Target: a mean nearest-neighbour distance of 2.534 Å (tolerance 0.001 Å) for Ag6TeSe5 (P3m1), adjusted through the strain along [0001] under uniaxial stress. Method: PBEsol, VASP. Within this data set, the setting takes the values -1.5, -0.75, 0, +0.75 and +1.5 % only.

A first run was made at -1.5 %. It gives 2.531 Å.
The result is too low. The side of the next step is fixed by the fact that stretching a crystal usually moves its atoms apart, and the run at 0 % gave 2.536 Å.
From a straight line through the previous two runs, the target is expected at about -0.60 %. The next run was therefore made at -0.75 % and gives 2.534 Å.
This is within the tolerance, and the search ends after three runs.